My aim in this section is to find the share of Br replaced by I at which SnPbBr4 (single layer) attains a mean nearest-neighbour distance of 3.19 Å, to within 0.01 Å. The calculations were done with PBEsol, using SIESTA 5.4.2. Calculations are available only at the following settings: 0, 50, 87.5 and 100 %.

At 87.5 %, the starting point, the result is 3.13 Å. As the value is too low and its dependence on the setting is not yet known, I made a second run at 100 %. It gives 3.19 Å. This meets the target of 3.19 Å within the tolerance, which concludes the search.